### Searching among crystals that contain nitrogen for a chosen density of states near the Fermi level

To find which of 12 crystals that contain nitrogen reaches a density of states near the Fermi level of 0.40 states/eV per atom within 0.01 states/eV per atom, candidates are calculated in turn with rev-vdW-DF2 in VASP 6.6.1.

Previous calculations supply the mean nearest-neighbour distance of all candidates, as shown in the table below.

```
candidate  structure  mean nearest-neighbour distance (Å)
TiVCN            R3m                                2.084
Al2B2AsN3       Pmm2                                1.641
TiBPN          P-6m2                                1.899
BSbN2           C2/m                                1.718
Ga2PN          P-3m1                                2.303
AlB3Sb2N2       P3m1                                1.992
Al3Sb2N         Immm                                2.333
InB2SbN2        P3m1                                1.883
InB3P2N2       P-6m2                                1.863
ZrNbN2        P4/mmm                                2.253
NbNCl         Pmn2_1                                2.086
RuSnN2           R3m                                2.010
```

Previous work on crystals that contain nitrogen indicates that a larger mean nearest-neighbour distance usually accompanies a higher density of states near the Fermi level. This relation helps decide which candidate to try next.

The search starts with AlB3Sb2N2. Its calculated density of states near the Fermi level is 0.23 states/eV per atom. The value is below the target. The next candidate therefore has a larger mean nearest-neighbour distance: ZrNbN2, at 2.253 Å, gives 0.45 states/eV per atom. The value is above the target. The next candidate therefore has a smaller mean nearest-neighbour distance: NbNCl, at 2.086 Å, gives 0.41 states/eV per atom. This crystal meets the requirement, and the search is complete after three runs.